Pressure and the lattice parameter a of La2SO2 (P-3m1)

The target was a lattice parameter a of 3.9893 Å, within 0.0040 Å, for La2SO2 (P-3m1), to be reached by choosing the pressure. The calculations were done with PBEsol in Quantum ESPRESSO 7.5. The calculations could be set up only at the following settings: 0, 2, 4, 6 and 8 GPa.

The search began at 0 GPa, which gave 4.0204 Å. At this point the result was too high. It is known that pressure usually shortens the lattice parameters, so the search moved to 4 GPa. This gave 3.9779 Å. A linear estimate from the last two runs put the target at about 2.9 GPa, so the next run was at 2 GPa, the closest setting available. It gave 3.9982 Å. No setting met the target. The target of 3.9893 Å lay between the results for the neighbouring settings 2 GPa and 4 GPa, but neither result was within the tolerance. The closest was 2 GPa, with 3.9982 Å. A straight line between the two results reaches the target at about 2.9 GPa.